## Finding the thickness of a film with (001) faces at which CaTe (rock salt) reaches a target band gap

At which thickness of a film with (001) faces the band gap of CaTe (rock salt) comes to 1.598 eV, within 0.008 eV, is settled here by calculations with PBEsol in GPAW 26.7.0. Within this work, runs are possible at 9.4, 12.6, 15.7 and 18.9 Å and at no other settings.

With 18.9 Å as the first setting, the result is 1.503 eV. Because the opening run already used the outermost setting and came out too low, the search could move in one direction only. The next run used 12.6 Å, with the result 1.602 eV. The tolerance is satisfied at this point, which concludes the search.